For SnPb3O4 (Pm), which biaxial strain in the (001) plane gives a strain normal to the plane of 1.1 % within 0.1 %? Calculations with rev-vdW-DF2 in VASP answer this. The run grid is fixed at -2, -1, +1 and +2 %. Points between these settings cannot be run.

At +1 %, the first calculation gives -0.5 %. Current result: too low. From physics, a crystal that is stretched in a plane usually gets thinner across it. So the search moves to -1 %. Result: 0.5 %. A linear estimate puts the target near -2.2 %. The run at -2 %, the nearest available, gives 1.1 %. The target was 1.1 %. This result is within the tolerance, so the search stops.

For reference, each run is listed below in sequence.

```
strain (%)  normal strain (%)
1                        -0.5
-1                        0.5
-2                        1.1
```